**Screening crystals that contain potassium for a target maximum zone-centre phonon frequency without LO shift**

The task is to find, among 11 crystals that contain potassium, one with a maximum zone-centre phonon frequency without LO shift of 404 cm⁻¹, within 30 cm⁻¹. Candidates are calculated one after another with PBE in Quantum ESPRESSO 7.5. From earlier calculations we already know the bulk modulus of every candidate, as the following table shows.

```
candidate,structure,bulk modulus (GPa)
K2IBr,P4/mmm,14
RbKLa2Te4,C2/m,24
K5AuSb2,R-3m,17
KNaNbSbO6,F-43m,164
KMgH3,cubic perovskite,35
KSrBr3,P4/mbm,17
KAlF4,I-4m2,18
KNbO3,cubic perovskite,175
KPb2PCl2,P-6m2,30
KZnF3,cubic perovskite,71
KTlBr2,P-3m1,15
```

The choice is guided by earlier results for crystals that contain potassium, in which a higher bulk modulus mostly goes with a higher maximum zone-centre phonon frequency without LO shift.

We start with KTlBr2, which gives 118 cm⁻¹. The value is too low. KZnF3, whose bulk modulus is higher at 71 GPa, comes next and gives 386 cm⁻¹. This crystal therefore meets the target of 404 cm⁻¹, and the search is complete.